Using SevenNet-0 in SevenNet 0.13.0, we calculate the maximum zone-centre phonon frequency without LO shift of 14 crystals that contain lead one by one until a value of 1469.6 cm⁻¹, within 30.0 cm⁻¹, is found.

For each candidate, the mean nearest-neighbour distance from earlier calculations is given in the table below.

```
candidate              structure  mean nearest-neighbour distance (Å)
Nb3SnPb2O9                 P-3m1                                 2.19
YTaPb2O6                  P4/mmm                                 2.21
BaPbH6                      R-3m                                 2.01
SnPb6Se7                     R-3                                 3.08
Zr2SnPbO6                    R3m                                 2.11
RuSnPb2O6                 P4/mmm                                 2.19
Sr2ZrPbO6                   I4/m                                 2.22
PtPb3Te2Se2                   Pm                                 2.78
GePb3S4                   P4/mmm                                 2.87
TiSnPb2S6                   Pmm2                                 2.47
CaHf2PbO6                 P4/mmm                                 2.22
BaAl2Pb3Bi2O12              I4mm                                 2.15
CaNb2PbO6                 P4/mmm                                 2.18
CsPbCl3         cubic perovskite                                 3.11
```

Earlier results for crystals that contain lead show a tendency for the maximum zone-centre phonon frequency without LO shift to be lower when the mean nearest-neighbour distance is larger. This is used to guide the selection. We start with RuSnPb2O6, which gives 721.1 cm⁻¹. This is too low, so a crystal with a smaller mean nearest-neighbour distance comes next: BaPbH6, whose mean nearest-neighbour distance is 2.01 Å. It gives 1483.9 cm⁻¹. This crystal is therefore the one that was sought, and the search ends after two runs.